# Identification of a crystal with a specified longitudinal speed of sound among crystals that contain sulfur

The longitudinal speed of sound of 13 crystals that contain sulfur is computed candidate by candidate at the r2SCAN level in the unnamed code until a value of 4.19 km/s within 0.10 km/s is obtained. Known values of the mean atomic mass are given for all candidates in the following table.

| candidate | mean atomic mass (u) |
|---|---|
| In2Cu2SeS3 (C2) | 66 |
| ZnHgS2 (P6_3mc) | 83 |
| InCuSeS (Pm) | 72 |
| Al2NiS4 (C2/m) | 34 |
| Pb4SeS3 (Pm-3m) | 125 |
| MgS (wurtzite) | 28 |
| Hg2TeS (P-4m2) | 140 |
| ZnCd3Te2SeS (Cm) | 96 |
| Sn2SeS3 (R-3m) | 69 |
| ZrSF2 (P4/mmm) | 40 |
| ZnHg4S5 (I-4m2) | 103 |
| MgCd3Se2S2 (P3m1) | 73 |
| InCuTeS (P1) | 85 |

The choice of candidates is guided by earlier results for crystals that contain sulfur, in which those with a higher mean atomic mass mostly show a lower longitudinal speed of sound.

For Hg2TeS, chosen as the starting candidate, the longitudinal speed of sound is found to be 2.78 km/s. The result lies below the target, and the next candidate is therefore ZnHg4S5, whose mean atomic mass is lower at 103 u. A value of 3.50 km/s is obtained. From a straight line through the two most recent results, a mean atomic mass of about 68 u is expected to meet the target. Sn2SeS3 (69 u) comes closest among those left and gives 4.16 km/s. This result is within the tolerance, so this crystal was identified as the one sought.